## Progress on finding the biaxial strain in the (001) plane that gives Ni2Pd2Si3Ge (Pm) the wanted volume per atom

Our aim was to locate the biaxial strain in the (001) plane at which Ni2Pd2Si3Ge (Pm) has a volume per atom of 13.93 Å³, allowing a deviation of 0.01 Å³, and we did this through a series of PBE calculations in CP2K 2026.2. The calculations could only be carried out at -1.5, -1, -0.5 and 0 %, so the answer has to be read from these settings.

At 0 %, the first calculation returned 14.12 Å³. The value obtained so far was too high, and since stretching a crystal usually gives it more volume, the search moved to -1 %, which gave 13.99 Å³. A linear estimate from the latest two points places the target at roughly -1.46 %, and the run at the nearest setting, -1.5 %, returned 13.93 Å³. Since this is within the tolerance, the search was complete.